This memo covers a search through 8 crystals with the rock-salt structure for a bulk modulus of 182.58 GPa, with a tolerance of 3.00 GPa. I run MACE-MPA-0 calculations in MACE on one candidate at a time. Earlier calculations give the mean nearest-neighbour distance for each candidate, as follows.

```
candidate  mean nearest-neighbour distance (Å)
CdSe                                      2.87
AuS                                       2.64
KH                                        2.83
ZnO                                       2.17
MnS                                       2.56
TiAs                                      2.57
TaSi                                      2.54
PbSe                                      3.11
```

Earlier results for crystals with the rock-salt structure show that those with a larger mean nearest-neighbour distance mostly have a lower bulk modulus. This relation guides the choice among the candidates.

Starting with TiAs, I obtain a bulk modulus of 112.42 GPa.

The value lies below the target, which points to a smaller mean nearest-neighbour distance. The next candidate is ZnO, with 2.17 Å, and it yields 182.64 GPa.

The result meets the target value 182.58 GPa, so this is the crystal I was looking for.